At which biaxial strain in the (001) plane does the density of Pt2SiGe (P2_1/m) come to 13.02 g/cm³, within 0.01 g/cm³? This was answered with AM05 calculations in SIESTA. Runs were possible only at -0.5, 0, +0.5 and +1 %.

A first calculation at 0 % returned 13.08 g/cm³. The value so far was too high. Since stretching a crystal usually lowers its density, the next run used +1 %, which gave 12.97 g/cm³.

A linear estimate from the last two runs put the target near +0.55 %. The run at +0.5 %, the closest setting available, gave 13.02 g/cm³. The result fell inside the tolerance, so no further runs were made. The search took three runs.